Which of these 11 crystals of three elements has a heat capacity at 300 K of 19.1 J/(K·mol of atoms), within 0.3 J/(K·mol of atoms)? We'll check them one by one, using PET-OMAD-S in UPET. The table below shows the volume per atom for each candidate. We have these from earlier calculations.

| candidate | volume per atom (Å³) |
|---|---|
| Y3InAg2 (P-3m1) | 23.86 |
| ZrHf2C3 (Immm) | 12.41 |
| Rb6TeSe2 (Immm) | 44.46 |
| SnSiO4 (I4_1/amd) | 10.67 |
| MgTiSe3 (R-3) | 21.64 |
| Na2CdPb (F-43m) | 24.77 |
| ScAlAu2 (Heusler) | 17.20 |
| SrWS4 (I4_1/a) | 25.07 |
| CsBiS2 (R-3m) | 29.57 |
| Na2BrCl (P4/mmm) | 24.19 |
| TiSi3C4 (P3m1) | 10.99 |

Earlier results on crystals of three elements tell us something. Volumes per atom and heat capacities at 300 K mostly rise together there. A larger volume per atom points to a higher heat capacity at 300 K. That guides the search.

The first run is CsBiS2, and it gives 24.9 J/(K·mol of atoms).

Too high. So next we want a smaller volume per atom. That's ZrHf2C3, at 12.41 Å³. It gives 19.3 J/(K·mol of atoms).

That is within the tolerance of the target. So we have found it, after two runs.